Which of 10 crystals of space group Imm2 has a bulk modulus of 42.54 GPa, within 2.00 GPa? The bulk modulus is calculated with PBEsol in the unnamed plane-wave code, one candidate at a time.

For each candidate, the mean nearest-neighbour distance from earlier calculations is as follows:

```
candidate	mean nearest-neighbour distance (Å)
Cu2GeSe2S	2.3043
MgCdHg3Te5	2.8061
MgZn4S4O	2.1848
Cd4HgTe4Se	2.7411
TiZn2Ni2SiO8	1.8278
Ga5As4P	2.4129
Al5AsP3N	2.2561
In5AsP3N	2.4561
Ga5AsP3N	2.2666
GaIn4As2P3	2.5257
```

For crystals of space group Imm2, earlier results show mean nearest-neighbour distance and bulk modulus mostly moving in opposite directions. A larger mean nearest-neighbour distance therefore points to a lower bulk modulus.

The search starts with Cu2GeSe2S, which gives 74.70 GPa. The value exceeds the target, which points to a larger mean nearest-neighbour distance. GaIn4As2P3, with 2.5257 Å, gives 64.31 GPa. This is too high, so the next candidate has a larger mean nearest-neighbour distance: Cd4HgTe4Se, at 2.7411 Å. It gives 42.86 GPa. This crystal is the one sought, and the search ends.